Density of Mg2ZnO3 (P-3m1) as a function of biaxial strain in the (0001) plane

For Mg2ZnO3 (P-3m1), the density is to be brought to 4.63 g/cm³ within 0.01 g/cm³ by choosing the biaxial strain in the (0001) plane. Runs use rigid-ion Morse in LAMMPS. The choice is restricted to -1.2, 0, +1.2 and +2.4 %.

Starting at 0 %, the value comes out at 4.79 g/cm³. +1.2 % is tried next because the value so far is too high and stretching a crystal usually lowers its density. The result is 4.71 g/cm³.

The last two runs, joined by a straight line, point to about +2.4 %. The run is made at +2.4 %, the nearest setting, and gives 4.63 g/cm³. That meets the target of 4.63 g/cm³ within the tolerance, so no further runs are needed.